**Screening crystals that contain molybdenum by formation energy**

This entry searches 12 crystals that contain molybdenum for one with a formation energy of -0.29 eV/atom, allowing 0.07 eV/atom. I calculate candidates in turn with rev-vdW-DF2, using VASP.

The following table shows the volume per atom of the candidates, as obtained in earlier calculations.

<table>
<tr><th>candidate</th><th>structure</th><th>volume per atom (Å³)</th></tr>
<tr><td>WMo3O12</td><td>Pm</td><td>12.7</td></tr>
<tr><td>VReMo2S8</td><td>Imm2</td><td>17.5</td></tr>
<tr><td>TiTa2Mo2Se10</td><td>P3m1</td><td>21.0</td></tr>
<tr><td>WMo3S8</td><td>Pmm2</td><td>17.9</td></tr>
<tr><td>WMoO6</td><td>P2_1/m</td><td>12.7</td></tr>
<tr><td>Ta2Mo2Se7S</td><td>P3m1</td><td>21.0</td></tr>
<tr><td>WMoTe4</td><td>Pmma</td><td>25.4</td></tr>
<tr><td>W3MoTe6S2</td><td>Pm</td><td>24.3</td></tr>
<tr><td>WMoSe4</td><td>Amm2</td><td>20.6</td></tr>
<tr><td>NbMo3Se8</td><td>P-6m2</td><td>20.8</td></tr>
<tr><td>MoSnS4</td><td>P-6m2</td><td>20.0</td></tr>
<tr><td>ZrPtMoSe6</td><td>R3</td><td>22.7</td></tr>
</table>

The choice is guided by earlier results for crystals that contain molybdenum. In these, crystals with a larger volume per atom mostly also have a higher formation energy.

First candidate: ZrPtMoSe6, with a formation energy of -0.60 eV/atom. The result is below the target. I turn to a crystal with a larger volume per atom, W3MoTe6S2 (24.3 Å³), which gives -0.31 eV/atom. With this, the crystal that meets the target of -0.29 eV/atom is found, and the search ends.